## Screening crystals that contain erbium for a target volume per atom

The search covered 14 crystals that contain erbium, and the aim was a volume per atom of 16.7 Å³, within 0.3 Å³. The volume per atom was obtained for each candidate in turn with PBE in VASP 6.6.1.

The values of the mean atomic mass, known in advance for each candidate, are collected below.

| candidate | structure | mean atomic mass (u) |
|---|---|---|
| ErAl7Fe5 | Imm2 | 48.9 |
| ErFeNiSn3 | I4/mmm | 106.3 |
| Er2Mn2Ga3 | Pnma | 93.4 |
| ErTmCo2As2 | P6_3/mmc | 100.6 |
| ErFe2Co2B | Cmm2 | 67.9 |
| Er2NiSiGe | C2/m | 98.8 |
| Er4Ni2C5 | Pmm2 | 77.0 |
| ErNi4B | P6/mmm | 68.8 |
| ErNiSi4 | Pbam | 56.4 |
| Er3Mn4Co5Pb6 | Cmmm | 125.5 |
| ErCr6Sn6 | Cmmm | 91.7 |
| Pr4Er5Cr10Ge10 | Immm | 91.2 |
| Er6Al7Ni16 | Fm-3m | 73.5 |
| ErMn4Sn2 | I4/mcm | 89.2 |

In choosing among the candidates, use was made of earlier results for crystals that contain erbium: those with a higher mean atomic mass had mostly shown a larger volume per atom.

1. The first crystal calculated was Er2Mn2Ga3. Its volume per atom came out at 18.8 Å³.
2. The value lay above the target. The next candidate therefore had a lower mean atomic mass: Er4Ni2C5, with 77.0 u, which gave 13.8 Å³.
3. A straight line through the last two results put the target at a mean atomic mass of about 86.5 u. Of the candidates left, ErMn4Sn2 came nearest, at 89.2 u, and it gave 17.4 Å³.

The search ended without a match. Taken together with the rule that had guided it, the results indicated that the desired crystal would have its mean atomic mass between 77.0 u and 89.2 u, yet none of the candidates still untried fell within that range. The nearest value obtained was that of ErMn4Sn2, at 17.4 Å³.